## Finding the biaxial strain in the (001) plane that gives ZnSiO3 (Cm) a chosen density

At which biaxial strain in the (001) plane does the density of ZnSiO3 (Cm) come to 4.78 g/cm³, within 0.01 g/cm³? This is answered with PBEsol in VASP 6.6.1. Runs are available only at -2, -1, 0, +1 and +2 %.

A first run is made at 0 %. The result is 4.72 g/cm³. The result so far is too low. Since stretching a crystal usually lowers its density, the next setting is -2 %. It gives 4.85 g/cm³. A straight line through the last two points crosses the target at about -0.9 %. The run at -1 %, the nearest setting, gives 4.79 g/cm³. This is within the tolerance. The search ends here.